### A crystal with a set bulk modulus among crystals of three elements

The task is to find a crystal with a bulk modulus of 143.9 GPa, within 5.0 GPa, among 10 crystals of three elements. Calculations run one by one with HSE06 in the unnamed plane-wave code.

For each candidate, the volume per atom is already known from earlier calculations. The values are:

```
candidate  structure  volume per atom (Å³)
InNi4Ge3       Im-3m                13.169
Mg2Sc6N        Fm-3m                21.188
Y3ScO          Pm-3m                23.299
HfZn3Ga3        R-3m                18.224
GaPd5P        P4/mmm                14.691
Ti3MoN4        P-6m2                 9.580
Zn2Ni6C        Fm-3m                10.542
Tl4Bi3Sb      I4/mmm                31.085
AlCu5Hg2      I4/mmm                14.499
InAuPd2       P4/mmm                16.641
```

Earlier results for crystals of three elements show a trend. Those with a larger volume per atom mostly have a lower bulk modulus. This guides the choice of the next candidate. The search starts with GaPd5P, which gives 179.0 GPa. Too high. So the next pick has a larger volume per atom. HfZn3Ga3, with 18.224 Å³, gives 81.4 GPa. Linear estimate: volume per atom about 15.962 Å³. Closest left: InAuPd2, at 16.641 Å³. Value: 147.0 GPa. This is the crystal the search was for. The search ends.